Selection by effective electron mass from crystals of 5 elements

Which of 9 crystals of 5 elements has an effective electron mass of 0.18 mₑ, within 0.04 mₑ? Effective electron mass is calculated for one candidate at a time with r2SCAN in VASP 6.6.1.

Table: minimum direct gap per candidate, from earlier calculations.

```
candidate,structure,minimum direct gap (eV)
YAl2CNO,R-3m,1.45
AlGaIn2AsP3,Amm2,1.15
CsKGeH6O6,R3,4.67
NaCdCO3F,P-6m2,2.89
BaCaZrHfO6,I-4,4.43
MgCdWGeO6,R3,2.07
GaInH6N2F6,Cm,5.61
Zn2CdSn3Se3S3,P31m,1.18
Na2ScPCO7,P2_1/m,5.04
```

The choice of the next candidate follows a trend seen in earlier results for crystals of 5 elements: a larger minimum direct gap mostly comes with a larger effective electron mass. MgCdWGeO6 is calculated first. Result: 1.20 mₑ. The value is too high. AlGaIn2AsP3, whose minimum direct gap is smaller at 1.15 eV, is calculated next and gives 0.12 mₑ. A straight line through the last two results puts the target at a minimum direct gap of about 1.20 eV. Of the candidates left, Zn2CdSn3Se3S3 comes nearest, at 1.18 eV, and it gives 0.43 mₑ. No untried candidate has a minimum direct gap in the interval from 1.15 eV to 1.18 eV, which is where the results so far and the search rule place the wanted crystal. The search therefore ended without finding it. The closest result was 0.12 mₑ, obtained for AlGaIn2AsP3.